# Volume per atom of MnFe2Ni3 (C2/m) as a function of biaxial strain in the (100) plane

The biaxial strain in the (100) plane at which the volume per atom of MnFe2Ni3 (C2/m) comes to 10.75 Å³, within 0.01 Å³, is sought. Calculations were performed with PBEsol in the unnamed plane-wave code. No settings other than -1.5, -1, -0.5 and 0 % were considered in the calculations.

At 0 %, the first run yields 10.81 Å³.

The next run used -0.5 %, which gave 10.75 Å³. This setting was chosen on the side indicated by physics, since stretching a crystal usually gives it more volume and the preceding value was too high.

The target 10.75 Å³ is thereby reached within the tolerance, and no further runs were made.